The aim of this search is to find the strain along [100] under uniaxial stress at which the mean nearest-neighbour distance of Ba2HfGeO6 (P4/mmm) reaches 2.1196 Å, within 0.0006 Å. Each run is a PBEsol calculation in ABINIT. No run can be made at settings other than -2, -1, 0, +1 and +2 %.

Starting at 0 %, the calculation returns 2.1317 Å.
The next setting follows from the fact that stretching a crystal usually moves its atoms apart. Since the value so far is too high, the run is made at −2 %, and the result is 2.1196 Å.
This result is within the tolerance, so the search ends here.